Determination of the thickness of a film with (010) faces at which NbVS4 (Cmmm) attains a prescribed density of states near the Fermi level

For NbVS4 (Cmmm), the thickness of a film with (010) faces is sought at which the density of states near the Fermi level amounts to 0.687 states/eV per atom, with a tolerance of 0.003 states/eV per atom. Calculations with PBEsol in VASP serve to find it. The settings open to calculation are restricted to 4.1, 8.3, 12.4 and 16.6 Å.

The search is begun at 4.1 Å, where 1.254 states/eV per atom is obtained.

The first run was made at the outermost setting available, and the value it gave lies above the target. Only settings on one side therefore remain, and the next run is made at 8.3 Å, which gives 0.689 states/eV per atom.

The tolerance is thereby met, and no further runs are needed.